The question here is at which biaxial strain in the (11-20) plane the minimum direct gap of TeO3 (R-3c) reaches 3.98 eV, within 0.06 eV, and calculations with G0W0@HSE06 in VASP are used to answer it. The crystal structures used here had been relaxed beforehand with r2SCAN. The search is confined to the settings -4.5, -3, -1.5 and 0 %, since these are the only ones at which a run can be made.

At −1.5 %, the starting point, the result is 4.17 eV. The value is above the target, and a single run leaves open which way to go. A further run is therefore made at −3 %, with the result 4.44 eV. A linear estimate from the last two results places the target at about −0.4 %, so the next run is made at 0 %, the closest setting available, and gives 3.87 eV. Although the results for −1.5 % and 0 %, which are neighbours among the available settings, bracket 3.98 eV, neither falls within the tolerance, and the search closes without success. The closer result belongs to 0 %, at 3.87 eV, and a linear interpolation places the target at roughly −0.5 %.